# Screening of crystals that contain tungsten for a given density

Which of 12 crystals that contain tungsten has a density of 5.3 g/cm³, within 0.4 g/cm³? Candidates are run in turn with PBEsol in VASP.

The known mean atomic mass of each candidate is listed below.

```
candidate  structure  mean atomic mass (u)
Ti2TaAl8W       Imm2                 56.37
LaWP3           R-3c                 83.13
TaVWP3            Cm                 84.78
W5SiB2        I4/mcm                121.11
AlW3C2      P6_3/mmc                100.42
Ti2W2SiGe       P4mm                 94.02
Ta2V2WC5        R-3m                 70.77
Na6WPbO8          P2                 41.06
Ti2NbWO8        Immm                 41.71
TaW2CN2           Cm                 98.11
TiWN          Pmn2_1                 81.90
Co3Ni3PtW      P-4m2                 91.47
```

The choice of candidates follows a trend seen earlier for crystals that contain tungsten. Where the mean atomic mass is higher, the density is mostly higher as well.

Starting with AlW3C2, the calculated density is 13.5 g/cm³. Since the result is above target, Ti2NbWO8 is chosen for its lower mean atomic mass of 41.71 u. It gives 6.4 g/cm³. This is too high, so a crystal with a lower mean atomic mass is next: Na6WPbO8, with 41.06 u. It gives 5.4 g/cm³. This is the crystal that was looked for, and the search ends.